The goal is the biaxial strain in the (100) plane at which PtIrW2 (Pmm2) has a volume per atom of 14.731 Å³, to within 0.020 Å³. Each run uses PBEsol in VASP 6.6.1. The choice of setting is limited to -2.25, -1.5, -0.75 and 0 %.

A first calculation at 0 % gives 14.881 Å³. The value so far is too high. Since stretching a crystal usually gives it more volume, the next setting is -0.75 %. It gives 14.734 Å³. Close enough to the target of 14.731 Å³. The search ends after two runs.